The task here is to find the biaxial strain in the (001) plane that brings the minimum direct gap of AlGaO3 (Cm) to 3.17 eV, with a tolerance of 0.02 eV. The answer comes from calculations with PBEsol using Quantum ESPRESSO. Calculations are available only at the following settings: -1, 0, +1 and +2 %.

A first run at +2 % yields 3.00 eV. Since the first run already sat at one end of the range of settings and its value was too low, the remaining candidates all lie on one side of it. Of these, 0 % comes next, and it gives 3.31 eV. If we draw a straight line through the last two results, it meets the target near +0.9 %. We run at +1 %, the closest setting available, and obtain 3.17 eV. At +1 % we obtain 3.17 eV, which meets the target. In total the search needed three runs.